I want to know at which share of Si replaced by Ge the lattice parameter a of Zr2TiPdSi4 (Pm) comes to 5.312 Å, within 0.002 Å. To find out, I run r2SCAN calculations in VASP. For this question, I am limited to 0, 6.25, 12.5 and 25 %.

The first run, at 6.25 %, gives 5.306 Å. The value is too low. With only one run I cannot tell in which direction to move, so I try 0 % next and obtain 5.298 Å. If I draw a straight line through the last two results, it meets the target near 10.9 %. I run the closest available setting, 12.5 %, and obtain 5.312 Å. With this I have reached 5.312 Å within the tolerance, after three runs in all.

To close, I list the runs described above in the table below, kept in the order in which I ran them.

| share replaced (%) | a (Å) |
|---|---|
| 6.25 | 5.306 |
| 0 | 5.298 |
| 12.5 | 5.312 |